Take CuBSe2 (I-42d). Which pressure gives it a volume per atom of 15.675 Å³, to within 0.100 Å³? We'll find out by running HSE06 in VASP. We can't pick any setting we like. We can run at 0, 3, 6 and 12 GPa, and only there.

The first run is at 0 GPa, and it gives 16.955 Å³.

So far the value is too high. We know that pressure lowers the volume per atom. So the next setting is 6 GPa. It gives 16.032 Å³.

That step went the right way, but not far enough. So we go further, to 12 GPa. We get 15.329 Å³.

We cannot meet the target of 15.675 Å³ with any setting. The two neighbours 6 GPa and 12 GPa bracket it. Each one misses. The closer one is 12 GPa, at 15.329 Å³. Straight-line interpolation gives about 9.0 GPa.